Search for GaAlN2 (P4/mmm): at what biaxial strain in the (001) plane is the density equal to 5.878 g/cm³, within 0.010 g/cm³? Each run is an SCAN calculation in GPAW. Runs are available only at -1.6, -0.8, 0, +0.8 and +1.6 %.

The search starts at 0 %. The result is 5.818 g/cm³. Current value: too low. It is known that stretching a crystal usually lowers its density. That points to −1.6 %, which gives 5.924 g/cm³. The last two runs, joined by a straight line, point to about −0.91 %. The closest available setting is −0.8 %, which gives 5.871 g/cm³. That is close enough to 5.878 g/cm³. Search done after three runs.